## InCuSe2 (R3m): strain along [11-20] under uniaxial stress required for a target mean nearest-neighbour distance

Calculations with PBEsol in the unnamed code determine at which strain along [11-20] under uniaxial stress the mean nearest-neighbour distance of InCuSe2 (R3m) reaches 2.4506 Å within 0.0005 Å. The accessible settings are limited to -2, -1, 0, +1 and +2 %.

Starting at 0 %, the result is 2.4483 Å. Because stretching a crystal usually moves its atoms apart, a value that is too low calls for +1 %. This gives 2.4505 Å. With 2.4505 Å at +1 %, the target of 2.4506 Å is reached after two runs.